**The share of P replaced by As at which AlP (wurtzite) attains a chosen lattice parameter c**

Here the question is at which share of P replaced by As the lattice parameter c of AlP (wurtzite) comes to 6.42 Å (within 0.02 Å). Calculations with PBE in GPAW provide the answer. Runs are available at 0, 33.3, 66.7, 83.3 and 100 % and at no other settings.

Beginning at 33.3 %, we find 6.47 Å. This is too high. We needed a second point to see which direction helps and chose 83.3 %, which gives 6.61 Å. Following a straight line through the two most recent runs, we expect the target around 15 %. At 0 %, the nearest available setting, we obtain 6.39 Å. The target of 6.42 Å is bracketed by the results for 0 % and 33.3 %, adjacent settings, but both miss the tolerance. The best available choice is 0 %, giving 6.39 Å. Drawing a straight line between the two results, the target would be reached at about 12 %.